You wanted to know at which strain along [0001] under uniaxial stress Ba2Mn2Sb2O (P6_3/mmc) has a volume per atom of 29.048 Å³, to within 0.010 Å³. I ran PET-OMat-S in UPET 0.3.1 at several settings to find out. The setup allows runs at -1.5, -1, -0.5 and 0 %, but not at any other setting.

Starting at -1.5 %, the calculation gave 28.898 Å³. With the current value too low, and given that stretching a crystal usually gives it more volume, the sensible next step was -1 %. It produced 28.974 Å³. Going by a straight line through the last two points, about -0.51 % should hit the target. The nearest setting, -0.5 %, gave 29.050 Å³. That was close enough, so the search ended after three runs.